## Screening crystals of space group R-3m by effective electron mass

Which of these 13 crystals of space group R-3m has an effective electron mass of 0.381 mₑ, within 0.010 mₑ? I calculate the effective electron mass one candidate at a time, with LDA in VASP.

The minimum direct gap of every candidate is already known from earlier calculations. I list them here.

| candidate | minimum direct gap (eV) |
|---|---|
| K2BrCl | 4.5 |
| KYTe2 | 2.0 |
| NaTlO2 | 0.8 |
| LiAlSe2 | 2.0 |
| GaP | 1.2 |
| NaTlF4 | 3.1 |
| CdGeN2 | 1.2 |
| NaTlS2 | 0.8 |
| Mg5Te3Se2 | 1.3 |
| ZrGe5N8 | 1.0 |
| Y2ScInN4 | 1.4 |
| NaAlO2 | 5.3 |
| AlAuO2 | 1.8 |

Earlier results for crystals of space group R-3m show that those with a larger minimum direct gap mostly have a larger effective electron mass. I use this to choose candidates.

1. I start with LiAlSe2. Its effective electron mass comes out at 0.409 mₑ.
2. That is above the target. Next is AlAuO2, with a smaller minimum direct gap of 1.8 eV. Result: 0.606 mₑ.
3. Against expectation, AlAuO2 ends up further from the target. Other things besides the minimum direct gap matter. I carry on. With the result too high, NaTlS2 came next because of its smaller minimum direct gap (0.8 eV). It gave 0.361 mₑ.
4. Too low a result was obtained, and the next candidate, GaP, was picked for its larger minimum direct gap of 1.2 eV. Its result is 0.268 mₑ.
5. The result for GaP moved away from the target, against the rule of thumb. So the minimum direct gap is not all that counts. I continue. Since the value is below the target, the next choice is Y2ScInN4, whose minimum direct gap is larger at 1.4 eV. The result is 0.385 mₑ.

This is the crystal I was looking for.